## Selection of a crystal by elastic constant C12 from crystals of space group Pm-3n

Among 11 crystals of space group Pm-3n, the search looks for an elastic constant C12 of 66.1 GPa, allowing 4.0 GPa. Each candidate is calculated separately with SevenNet-0 in SevenNet 0.13.0. From earlier calculations, the mean nearest-neighbour distance is known for each candidate. The values are:

| candidate | mean nearest-neighbour distance (Å) |
|---|---|
| Nb3Ni | 2.63 |
| Ta3Au | 2.70 |
| Nb3Bi | 2.78 |
| ZnPd3O4 | 2.09 |
| V3Ni | 2.41 |
| Nb3Co | 2.61 |
| MgZr3 | 2.91 |
| ReMo3 | 2.59 |
| Nb3Sb | 2.73 |
| Zr3Tl | 2.93 |
| Ta3Sb | 2.73 |

For crystals of space group Pm-3n, earlier results link a larger mean nearest-neighbour distance to a lower elastic constant C12 in most cases. Candidates are chosen with this in mind. The calculation for Nb3Sb comes first and yields 127.5 GPa. Above target, so the next candidate is Zr3Tl, with a larger mean nearest-neighbour distance of 2.93 Å. It gives 64.8 GPa. The crystal meets the criterion, so no further candidate is needed. Total: two runs.